We want to know at which strain along [0001] under uniaxial stress the band gap of MgGeN2 (R-3m) comes to 2.385 eV, allowing a deviation of 0.010 eV. Calculations with PBEsol in GPAW give the answer. You may choose only among -0.8, 0, +0.8 and +1.6 %, since no other settings can be run.

We start at +1.6 %. This gives 2.256 eV. The first run used a setting at one end of the range, and its value came out too low. Only settings on one side remain, so the next run uses 0 %. It gives 2.364 eV. The direction is right and the step too small. The next run, at −0.8 %, gives 2.417 eV. The target 2.385 eV lies between the results for −0.8 % and 0 %, which are neighbouring settings, but neither result is within the tolerance. The closest is 0 %, with 2.364 eV. A straight line between the two results reaches the target at about −0.32 %.